The question here is at which biaxial strain in the (001) plane the mean nearest-neighbour distance of Pr2CuO4 (I4/mmm) reaches 2.197 Å, within 0.001 Å. Calculations with PBE in VASP are used to answer it. Calculations are available only at the following settings: -1, -0.5, 0, +0.5 and +1 %.

The first run, at −0.5 %, gives 2.182 Å. With the result too low, we can rely on a simple physical fact: stretching a crystal usually moves its atoms apart. The setting that this suggests next is 0 %, and it gives 2.189 Å.

The last two runs, joined by a straight line, suggest about +0.57 %. We therefore try +0.5 %, the nearest available setting, which gives 2.196 Å. This is within the tolerance, so the search ends here after three runs.